# Which pressure gives Ni3PtSi3Ge (Pm) the density we want?

We want to know at which pressure the density of Ni3PtSi3Ge (Pm) comes to 8.722 g/cm³, allowing 0.020 g/cm³ either way. PBEsol calculations in VASP will tell us. The settings you can choose from are 0, 3, 6 and 9 GPa, and nothing in between can be run.

Our first run is at 0 GPa. The result is 8.458 g/cm³. The current value is too low. We know that pressure raises the density. That points to 3 GPa as the next setting, and it gives 8.597 g/cm³. Drawing a straight line through the last two results, we expect the target at about 5.7 GPa. We run at the closest available setting, 6 GPa, and get 8.729 g/cm³. That meets the target of 8.722 g/cm³ within the tolerance, and the search ends.